The strain along [0001] under uniaxial stress at which In4Ni5Cu3 (P3m1) reaches a chosen mean nearest-neighbour distance

Using PBEsol in VASP, we calculate the mean nearest-neighbour distance of In4Ni5Cu3 (P3m1) at several values of the strain along [0001] under uniaxial stress until it reaches 2.571 Å, within 0.001 Å. Calculations are available only at -2, -1, 0, +1 and +2 %, so the answer has to be chosen from among these settings.

A first calculation at 0 % yields 2.565 Å.

We know that stretching a crystal usually moves its atoms apart. With the value so far too low, this tells us to continue with +2 %, and that run yields 2.571 Å.

With this result inside the tolerance, the search is finished.